### Locating a target Debye temperature within crystals of space group P3m1 that contain nitrogen

From a set of 13 crystals of space group P3m1 that contain nitrogen, a crystal with a Debye temperature of 140 K, within 10 K, is to be found by successive MACE-MPA-0 calculations with MACE. For each candidate, the volume per atom obtained in earlier calculations is summarised in the table below.

\begin{tabular}{lr}
\hline
candidate & volume per atom (Å³) \\
\hline
TaVCN & 10.231 \\
WMoN2 & 11.842 \\
AlWN2 & 11.143 \\
HgSiBiN & 23.421 \\
Al5GaP3N3 & 15.168 \\
TaMo5N6 & 12.131 \\
ZrCrSiN3 & 9.570 \\
TiVMo2N4 & 9.688 \\
NbCrN2 & 11.415 \\
MgGeN2 & 12.499 \\
NbVCN & 10.116 \\
HfV2CN2 & 9.832 \\
ScAl3In2N6 & 13.018 \\
\hline
\end{tabular}

In previous results for crystals of space group P3m1 that contain nitrogen, the volume per atom and the Debye temperature tend to move in opposite directions, so a larger volume per atom is taken to indicate a lower Debye temperature when candidates are selected. For WMoN2, chosen as the starting candidate, the Debye temperature is found to be 324 K. The value exceeds the target, so a candidate with a larger volume per atom is chosen. For Al5GaP3N3 (15.168 Å³), 551 K is obtained. The value obtained for Al5GaP3N3 does not follow the expected trend, suggesting that factors other than volume per atom play a role. Further candidates are calculated. A larger volume per atom is sought next because the value is too high, and HgSiBiN, with a volume per atom of 23.421 Å³, gives 147 K. The target of 140 K is thus met by this crystal, and no further candidates were examined.